Using SevenNet-l3i5 in SevenNet, I went through 13 crystals of space group Amm2 that contain sulfur one at a time to find one with a density of 2.4 g/cm³, allowing 0.2 g/cm³. For every candidate the mean atomic mass was already available, as listed below.

```
candidate    mean atomic mass (u)
Na4Mg2SeS3                   31.6
Zr3HfS8                      59.1
KNa2S3                       30.2
AlWSe3S                      80.0
Zn3CdS3O                     52.6
Na4SeS                       33.8
Na2LiS3                      24.8
Ba2Fe4Se3S3                  69.3
Sr2Zr2Se5S                   78.5
RuPbSO3                      64.7
Mn2SeSO8                     29.1
CaCdS2O8                     28.7
Ca2Zr2Se5S                   69.0
```

For crystals of space group Amm2 that contain sulfur, a higher mean atomic mass had mostly gone with a higher density in earlier results. I chose candidates with that in mind. My first pick was Zr3HfS8, with a result of 4.6 g/cm³. The result was above the target, so the next candidate needed a lower mean atomic mass. I chose KNa2S3 (30.2 u), which gave 1.9 g/cm³. A straight line through the last two results put the target at a mean atomic mass of about 35.6 u. Of the crystals left, Na4SeS came nearest (33.8 u), and it gave 2.5 g/cm³. That was within the tolerance of the target, so this crystal was the one I was looking for.